Which of the 16 crystals that contain oxygen has a density of 4.83 g/cm³? A result within 0.10 g/cm³ is accepted, and the density is obtained for each candidate separately from revPBE calculations in SIESTA 5.4.2.

The search is guided by the mean atomic mass, which is known for each candidate and given in the table below.

| candidate | structure | mean atomic mass (u) |
|---|---|---|
| CuScO2 | P6_3/mmc | 35 |
| SnCO4 | I-4 | 32 |
| MgZnCd4O6 | Cm | 53 |
| HfTaO4 | P-4m2 | 71 |
| InAg3O2 | Pmma | 78 |
| ScGa3O6 | R3 | 35 |
| Sr3Hf2TaO9 | P-3m1 | 63 |
| BaCaTi2O6 | Cmcm | 37 |
| SnSiO3 | cubic perovskite | 39 |
| GaInO3 | R32 | 47 |
| Ba2HfTiO6 | P4/mmm | 60 |
| InCuO | Cmme | 65 |
| HfSi3O8 | R3m | 33 |
| TaVO4 | Cmmm | 49 |
| WO3 | P-42_1m | 58 |
| ScInO3 | cubic perovskite | 42 |

Among crystals that contain oxygen, a higher mean atomic mass has mostly been found to go with a higher density. The choice of candidates is guided accordingly. GaInO3 is calculated first. The result is 6.42 g/cm³. Since the result exceeds the target, the next candidate should have a lower mean atomic mass. CuScO2 is chosen (35 u), and 4.37 g/cm³ is obtained. As the result is too low, SnSiO3 is taken next, its mean atomic mass of 39 u being higher. The calculation gives 6.19 g/cm³. This is too high, so a crystal with a lower mean atomic mass is taken next: BaCaTi2O6, whose mean atomic mass is 37 u. It gives 4.88 g/cm³. This crystal is therefore the one sought, and the search is ended.